Setting the biaxial strain in the (001) plane so that MgGa4CdO8 (F-43m) has the required density

Which biaxial strain in the (001) plane gives MgGa4CdO8 (F-43m) a density of 5.527 g/cm³, within 0.006 g/cm³? Runs with GFN1-xTB in tblite 0.8.0 settle this. The runs are restricted to -2, -1, 0, +1 and +2 %, and no other settings are available.

Run 1 at 0 %: 5.568 g/cm³. The current result is too high. Given that stretching a crystal usually lowers its density, +2 % is the sensible next choice, and it yields 5.510 g/cm³.

A straight line through the last two runs reaches the target at about +1.4 %. The nearest available setting is +1 %, which gives 5.540 g/cm³. The target of 5.527 g/cm³ falls between the results for +1 % and +2 %, which are adjacent settings, yet neither result is within the tolerance. We therefore report the closest, +1 %, at 5.540 g/cm³. Linear interpolation between the two places the target at roughly +1.4 %.

Below is a summary of every run, listed in the order in which it was done.

```
strain (%)  density (g/cm³)
0                     5.568
2                     5.510
1                     5.540
```